## Search among crystals of three elements by maximum zone-centre phonon frequency without LO shift

Calculations with PBEsol in VASP 6.6.1, done for one candidate at a time, are used to find which of 13 crystals of three elements has a maximum zone-centre phonon frequency without LO shift of 718 cm⁻¹, within 40 cm⁻¹. Below, each candidate appears with its known mean atomic mass.

```
candidate          mean atomic mass (u)
SrBrCl (Cmmm)                     67.66
YGa2N3 (P3m1)                     45.06
CdPbSe2 (R-3m)                   119.39
HfTiO4 (P-4m2)                    48.39
CdSO4 (Pmn2_1)                    34.74
AlPO4 (P3_121)                    20.33
Si5Ge6Sn (C2)                     57.91
InAuSn2 (P4mm)                   137.30
NaAlS2 (I4_1/amd)                 28.52
RuAsN (Pmn2_1)                    63.33
NaYbTe2 (R-3m)                   112.81
YTaO4 (P-4m2)                     55.64
Ti3C2N (I4/mmm)                   30.27
```

In earlier results for crystals of three elements, those with a higher mean atomic mass were mostly the ones with a lower maximum zone-centre phonon frequency without LO shift. This is used to pick the next candidate.

A first calculation, for YTaO4, yields a maximum zone-centre phonon frequency without LO shift of 664 cm⁻¹. Too low. Moving to a lower mean atomic mass, the next choice is HfTiO4 (48.39 u), which yields 701 cm⁻¹. With this crystal found, the search is complete after two runs.